The question here is at which biaxial strain in the (0001) plane the in-plane stress of CoRh (WC type) reaches 2.956 GPa, within 0.600 GPa. Calculations with PET-OMat-S in UPET are used to answer it. Only the settings -2, -1, +1 and +2 % were available for the runs.

The first run, at −1 %, gives −3.529 GPa. It is known that more stretching needs more tensile stress. With the present value too low, the next run therefore uses +1 %, which yields 3.287 GPa. Here the tolerance is met, and the search stops after two runs in total. An interpolation between the runs puts exactly 2.956 GPa at about +0.90 %.